The target is a minimum direct gap of 2.184 eV for BaTi2PbO6 (Pmm2), within 0.009 eV. The setting to vary is strain along [001] under uniaxial stress. Each run uses PBEsol in VASP. The settings at which a calculation may be performed are restricted to -2, -1, 0, +1 and +2 %.

Start at -2 %. The result is 2.042 eV. An end setting was tried first, and the value was too low. The remaining settings all lie on one side of it. Next comes 0 %, which gives 2.134 eV. A linear estimate puts the target near +1.1 %. The nearest setting available is +1 %. There the result is 2.181 eV. The target is met within the tolerance. That ends the search after three runs.